Searching crystals that contain silicon for a given density

I look for a density of 2.101 g/cm³, within 0.200 g/cm³, among 12 crystals that contain silicon. The calculations are done with revPBE in Quantum ESPRESSO 7.5, one crystal at a time.

The following table gives the mean atomic mass of the candidates, which is known beforehand.

```
candidate	structure	mean atomic mass (u)
SiO2	P4_12_12	20
MgSiN2	I-42d	20
IrSi	P2_13	110
CoSi	CsCl type	44
Zr6SiSnB	P-6	78
Si2GeC	P-4m2	35
WSiC2	P-4m2	59
Cr6SiSnB	P-6	52
NiSi2	fluorite	38
ZrNiRuSi2	I-4m2	61
SiO2	I4_1/amd	20
MgSiN2	Pna2_1	20
```

I rely on a pattern seen earlier for crystals that contain silicon: those with a higher mean atomic mass mostly show a higher density. I start with Si2GeC, whose density comes out at 3.785 g/cm³. That is too high, so I turn to a crystal with a lower mean atomic mass: SiO2 (P4_12_12), at 20 u. It gives 2.108 g/cm³. That is within the tolerance, so this is the crystal I was looking for.